A scan over the biaxial strain in the (100) plane to reach a wanted volume per atom for CoNiPtSi3 (Pmm2)

Our aim is a volume per atom of 13.358 Å³ for CoNiPtSi3 (Pmm2), within 0.004 Å³. The setting to vary is the biaxial strain in the (100) plane, and each run is a PBEsol calculation in VASP 6.6.1. Runs can be done at -1, -0.5, 0, +0.5 and +1 %, but not at any setting in between or beyond.

The first run, at 0 %, gives 13.405 Å³.

Physics helps here: stretching a crystal usually gives it more volume. As the current value is too high, we move to -1 %. The result is 13.358 Å³. That meets the target of 13.358 Å³. The search is complete after two runs.